The lattice parameter c of BP (wurtzite) as a function of pressure

This section follows a search for the pressure at which the lattice parameter c of BP (wurtzite) equals 5.26 Å within 0.01 Å, using PBEsol in SIESTA 5.4.2. The calculations can only be run at the following settings: 0, 4, 8 and 16 GPa.

At 0 GPa, the starting point, the result is 5.31 Å. Our current result is too high. We know from physics that pressure usually shortens the lattice parameters. This points to 8 GPa as the next setting, and the calculation gives 5.23 Å. A linear estimate based on the last two runs places the target at roughly 5.0 GPa. At 4 GPa, the closest setting we can use, the result is 5.27 Å. This result is close enough to the target of 5.26 Å, and the search stops after three runs.